Among 15 crystals that contain arsenic, I searched for one with a bulk modulus of 67.2 GPa, within 1.0 GPa. The calculations used PBEsol in the unnamed code, one candidate per run. From earlier calculations we have the mean nearest-neighbour distance for each candidate:

| candidate | structure | mean nearest-neighbour distance (Å) |
|---|---|---|
| Al3AsPN | P3m1 | 2.16 |
| Ga3In3SbAs5 | Cm | 2.51 |
| CaGaAsO | P6_3mc | 2.12 |
| Ga5As4P | Imm2 | 2.41 |
| Rb4CdAsP | R3m | 3.01 |
| AlB2Sb2As | P3m1 | 2.23 |
| GaIn5As2P4 | P1 | 2.49 |
| Al4SbAs2P | R3m | 2.45 |
| Al3AsP2 | Cc | 2.38 |
| Ga3As2P | P3m1 | 2.40 |
| Al4As3P | P-43m | 2.41 |
| Sr3LiAsO6 | R-3c | 2.07 |
| Ga5AsP4 | I-4 | 2.36 |
| Al7Sb2As4P | R3m | 2.47 |
| GaIn3As2P2 | Pm | 2.49 |

I went by a trend seen in earlier results for crystals that contain arsenic. Those with a larger mean nearest-neighbour distance mostly have a lower bulk modulus. The search began with Sr3LiAsO6. That gives 108.5 GPa. Too high, so I picked Ga3In3SbAs5, whose mean nearest-neighbour distance is larger at 2.51 Å. Its result is 58.0 GPa. The result is below the target. I moved to a crystal with a smaller mean nearest-neighbour distance, Al4As3P with 2.41 Å. It comes out at 75.8 GPa. The linear estimate from the last two results points to a mean nearest-neighbour distance near 2.46 Å. The closest remaining candidate is Al4SbAs2P, with 2.45 Å. Its result is 68.9 GPa. The value is too high. Next came Al7Sb2As4P, with a larger mean nearest-neighbour distance of 2.47 Å. That gives 66.8 GPa. This is the one. The search among the crystals stops here.